A search among crystals of space group Pmc2_1 for a wanted value of mean nearest-neighbour distance

The question is which of 12 crystals of space group Pmc2_1 has a mean nearest-neighbour distance of 2.0419 Å, within 0.0200 Å. The mean nearest-neighbour distance was calculated for one candidate at a time, with PET-MAD-S 1.6 in UPET. Each candidate's mean atomic mass, which was available beforehand, is given below.

```
candidate  mean atomic mass (u)
WMoN2                      77.0
Si3Ge                      39.2
ZrTaSi2                    82.1
PtIrGe2                   133.1
Si2GeC                     35.2
ZnInNO                     52.6
MgZnTe2                    86.2
ScHfB2                     61.3
ZrRuSi2                    62.1
ZrPtSi2                    85.6
PdPtSiGe                  100.6
TaNbO5                     50.6
```

The choice of the next candidate is guided by earlier results for crystals of space group Pmc2_1, in which a higher mean atomic mass mostly coincided with a larger mean nearest-neighbour distance.

For the first candidate, PdPtSiGe, the mean nearest-neighbour distance comes out as 2.4663 Å. Since the result is above the target, I chose a crystal with a lower mean atomic mass, namely ZnInNO (52.6 u), which gave 2.0351 Å. The target is met by ZnInNO, with 2.0351 Å. In total, two runs were needed.